# Which of the crystals that contain sodium has the formation energy we are after

Which of the 11 crystals that contain sodium has a formation energy of −1.43 eV/atom, give or take 0.09 eV/atom? I checked one candidate at a time with PBEsol calculations in VASP 6.6.1.

Earlier calculations already give the volume per atom of every candidate, listed below.

```
candidate	volume per atom (Å³)
NaCl (rock salt)	21.88
NaTaSe3 (R3c)	23.80
Na2HF (P4/mmm)	12.93
NaLiNb2O6 (R32)	11.23
Na3P (P6_3/mmc)	22.96
NaFeS2O8 (C2/m)	12.47
Na2LiN3O6 (Imm2)	12.20
NaIn2TlC2 (P-6m2)	19.76
Na2Sr2CS (P-6)	21.50
NaInF4 (R-3m)	12.80
NaSbS3 (R3c)	22.51
```

To choose, I relied on what earlier results show for crystals that contain sodium: where the volume per atom is larger, the formation energy is mostly higher too.

1. First up was NaFeS2O8, with a result of −1.56 eV/atom.
2. The value was below the target. Going to a larger volume per atom meant Na2HF, at 12.93 Å³, which gave −1.46 eV/atom.

Since this is within the tolerance, this crystal is the answer, found after two runs.